The strain along [001] under uniaxial stress at which the maximum zone-centre phonon frequency without LO shift of BN (zinc blende) reaches 1044 cm⁻¹, within 1 cm⁻¹, was determined from PBEsol calculations performed with GPAW. No runs are possible at settings other than 0, +1.2, +2.4 and +3.6 %.

The search was started at 0 %, where 1051 cm⁻¹ was found. The first run sat at the edge of the available settings and exceeded the target. The search therefore moved inward to +1.2 %, where the result was 1044 cm⁻¹. This is within the tolerance, and the search was therefore ended.